For HfSiC2 (P3m1) we are looking for the thickness of a film with (11-20) faces that gives an electron affinity of 2.927 eV, with a tolerance of 0.020 eV. The calculations use LDA in GPAW 26.7.0. Keep in mind that runs are possible only at 5, 6.7, 8.3 and 10 Å, and at no other setting.

At 5 Å, our first calculation comes out at 3.485 eV. Starting at the edge of the available settings gave a value above what we want. Nothing lies past that edge, so the search can only continue inward, with 8.3 Å. That run gives 2.885 eV. Now the target is bracketed by 5 Å and 8.3 Å. The next run is at 6.7 Å, in between, and it gives 2.927 eV. That is within the tolerance, and the search stops after three runs.